The mean nearest-neighbour distance of Mo3Sb2 (R-3m) depends on the pressure. We look for the pressure at which it equals 2.7065 Å, within 0.0020 Å. All runs use PET-OMAD-S in UPET 0.3.1. Runs are possible only at the settings 0, 3, 6 and 9 GPa.

A first calculation at 3 GPa yields 2.7233 Å.

We have a value that is too high. It is known that pressure usually brings the atoms closer together. That points the search toward 6 GPa. With 6 GPa we obtain 2.7065 Å. The value matches the target within the tolerance. The search is complete after two runs.